### Screening crystals that contain oxygen for a desired minimum direct gap

Which of 11 crystals that contain oxygen has a minimum direct gap of 2.7 eV, within 0.2 eV? The minimum direct gap is calculated with PBEsol in Quantum ESPRESSO, one candidate at a time.

The table below lists the mean nearest-neighbour distance for each candidate, taken from earlier calculations.

| candidate | mean nearest-neighbour distance (Å) |
|---|---|
| Mg4Ga2O7 (P6_3/mmc) | 1.959 |
| Mg6ZnO7 (R-3m) | 2.107 |
| La2Si2O7 (P2_1/m) | 1.762 |
| SiO2 (P4_32_12) | 1.615 |
| Ba2ScNbO6 (Pmm2) | 2.144 |
| InAg7O4 (P2/m) | 2.088 |
| HfTi2GeO8 (Pm) | 1.842 |
| MgScNO (P4/mmm) | 2.175 |
| ZrHf2TiO8 (Cm) | 2.003 |
| Ti3GeO8 (P-4m2) | 1.910 |
| HfSiO4 (P6_3mc) | 1.677 |

Earlier results for crystals that contain oxygen show that those with a larger mean nearest-neighbour distance mostly have a smaller minimum direct gap. This guides the choice of candidates.

For the first candidate, MgScNO, the minimum direct gap is found to be 0.8 eV. This is too low, so a crystal with a smaller mean nearest-neighbour distance is taken next: Mg4Ga2O7, whose mean nearest-neighbour distance is 1.959 Å. It gives 2.7 eV. The crystal therefore meets the requirement, and the search stops after two runs.